A search by longitudinal speed of sound among crystals of three elements

We search 9 crystals of three elements for a longitudinal speed of sound of 6.36 km/s, within 0.07 km/s. The calculations use MACE-MPA-0 in MACE. One candidate is done at a time. We start from known values. Earlier calculations give the following mean nearest-neighbour distance for the candidates:

```json
[
  {"candidate": "TaNbC2 (Cm)", "mean nearest-neighbour distance (Å)": 2.2591},
  {"candidate": "CaZrSi2 (Amm2)", "mean nearest-neighbour distance (Å)": 2.6418},
  {"candidate": "TaNbP2 (Pmm2)", "mean nearest-neighbour distance (Å)": 2.5106},
  {"candidate": "SiSn3Pb2 (P3m1)", "mean nearest-neighbour distance (Å)": 2.7529},
  {"candidate": "Ge3Sn3P8 (R-3m)", "mean nearest-neighbour distance (Å)": 2.4741},
  {"candidate": "Ti2InCu (I4/mmm)", "mean nearest-neighbour distance (Å)": 2.8393},
  {"candidate": "La4As3N (Pm-3m)", "mean nearest-neighbour distance (Å)": 3.0102},
  {"candidate": "In3AsP2 (P3m1)", "mean nearest-neighbour distance (Å)": 2.5975},
  {"candidate": "SiGe5N8 (R-3m)", "mean nearest-neighbour distance (Å)": 1.9213}
]
```

Earlier results for crystals of three elements show a trend. Those with a larger mean nearest-neighbour distance mostly have a lower longitudinal speed of sound. This guides the choice.

Start with La4As3N. Result: 4.62 km/s. The value falls short. The choice moves to a smaller mean nearest-neighbour distance: CaZrSi2, at 2.6418 Å. It gives 6.35 km/s. This is the crystal that was sought.